**Matching a set formation energy among crystals of space group Pm**

Target: a formation energy of −0.24 eV/atom, within 0.02 eV/atom, among 15 crystals of space group Pm. Calculations run one candidate at a time, with PBE+D3(BJ) in VASP. The candidates, with mean nearest-neighbour distance as known from earlier calculations:

| candidate | mean nearest-neighbour distance (Å) |
|---|---|
| Pt4Te3Se4S | 2.55 |
| TiRe2WTe8 | 2.71 |
| ReWTe4 | 2.70 |
| TaW3Te2Se6 | 2.58 |
| Pt2TeSe2S | 2.49 |
| Nb2Bi2Te3Se5 | 2.68 |
| Sn4TeSe2S5 | 2.64 |
| Mo2TeSeS2 | 2.47 |
| Ga4Se3S | 2.42 |
| VWMo2Te8 | 2.71 |
| ReW2MoSe8 | 2.53 |
| Re3MoSe4S4 | 2.43 |
| Cd2Hg2Te3S | 2.69 |
| Zr3HfSe6S2 | 2.61 |
| WMo3Te2SeS5 | 2.46 |

Among crystals of space group Pm, a larger mean nearest-neighbour distance has mostly gone with a higher formation energy in earlier results, so that guides which candidate to try.

The search begins with ReWTe4, whose formation energy is −0.03 eV/atom. That is too high, so the next candidate should have a smaller mean nearest-neighbour distance: Sn4TeSe2S5, with 2.64 Å, which gives −0.41 eV/atom. Linear estimate from the last two results: a mean nearest-neighbour distance of about 2.67 Å. Next is Nb2Bi2Te3Se5 (2.68 Å), the closest left, with −0.36 eV/atom. That is below the target, so the next candidate should have a larger mean nearest-neighbour distance: Cd2Hg2Te3S, whose mean nearest-neighbour distance is 2.69 Å. It gives −0.24 eV/atom. This is the crystal sought, and the search ends.